### Data on Na2Be3S4 (P-6m2): biaxial strain in the (0001) plane and the resulting minimum direct gap

The minimum direct gap of Na2Be3S4 (P-6m2) is to be brought to 2.386 eV, within 0.007 eV, by adjusting the biaxial strain in the (0001) plane. Each setting is calculated with PBEsol using VASP. Calculations are available only at the following settings: -1.2, 0, +1.2 and +2.4 %.

A first calculation at 0 % gives 2.341 eV. This is too low, and one run does not show which way to move, so a second run is made at -1.2 %. It gives 2.290 eV. On a straight line through the two latest runs, the target falls at about +1.1 %. At +1.2 %, the nearest setting, the value is 2.385 eV. That is close enough to 2.386 eV, and no further runs are made. In total three runs were needed.